A crystal with a formation energy of −0.85 eV/atom, within 0.10 eV/atom, was searched for among 12 crystals of space group P-3m1. To this end, the formation energy was computed with the unnamed code, using r2SCAN, for one candidate at a time.

Values of the volume per atom are available from earlier calculations for all candidates and are collected in the following table.

| candidate | volume per atom (Å³) |
|---|---|
| TiMoC2 | 10.7 |
| ZrTaC2 | 12.0 |
| La2YAl3O9 | 10.6 |
| Ba3ZrNb2O9 | 14.1 |
| Mg2GeO4 | 11.0 |
| Ba3ZrRu2O9 | 13.5 |
| TiAl2 | 16.4 |
| Cu2AuCl3 | 17.9 |
| Ba2SrV3O9 | 11.9 |
| CuAgSb2 | 21.6 |
| Zr3C2 | 15.7 |
| Sc5GaN6 | 11.0 |

The choice of the next candidate was based on earlier results for crystals of space group P-3m1, according to which a larger volume per atom is mostly accompanied by a higher formation energy.

For Sc5GaN6, the first candidate, the formation energy was calculated as −1.85 eV/atom.

This result is too low, so a crystal with a larger volume per atom was chosen next: Ba3ZrRu2O9, whose volume per atom is 13.5 Å³. It gave −2.57 eV/atom.

The value for Ba3ZrRu2O9 runs against the assumed trend and lies further from the target, which shows that more than the volume per atom is involved. Further candidates were considered. Since the value fell short of the target, Cu2AuCl3, with a larger volume per atom of 17.9 Å³, was calculated next, yielding −0.27 eV/atom.

A straight line through the last two results put the target at a volume per atom of about 16.8 Å³. Of the candidates left, TiAl2 came nearest, at 16.4 Å³, and gave −0.16 eV/atom.

With TiAl2, the result departed from the target despite the rule of thumb, so the volume per atom is evidently not decisive on its own. The search was then continued. A crystal with a smaller volume per atom was required, since the result was too high. For Ba3ZrNb2O9, with 14.1 Å³, the calculation yielded −3.27 eV/atom.

According to a linear estimate, the target corresponded to a volume per atom of about 15.9 Å³. The next candidate was Zr3C2 (15.7 Å³), which gave −0.90 eV/atom.

This crystal matches the target of −0.85 eV/atom within the tolerance and was accordingly taken as the result of the search.